This search looked for the strain along [100] under uniaxial stress that brought the density of CePt (Cmcm) to 12.326 g/cm³, within 0.005 g/cm³, using PBEsol calculations in VASP. The settings open to the runs were limited to 0, +1.2, +2.4 and +3.6 %.

The search began at 0 %, which gave 12.400 g/cm³. At this point the result was too high. It is known that stretching a crystal usually lowers its density, so the search moved to +1.2 %. This gave 12.362 g/cm³. A linear estimate from the last two runs put the target at about +2.3 %, so the next run was at +2.4 %, the closest setting available. It gave 12.327 g/cm³. The result matched the target of 12.326 g/cm³ within the tolerance, and no further runs were made.

The runs described above are collected in the table below, in the order in which they were performed.

| strain (%) | density (g/cm³) |
|---|---|
| 0 | 12.400 |
| 1.2 | 12.362 |
| 2.4 | 12.327 |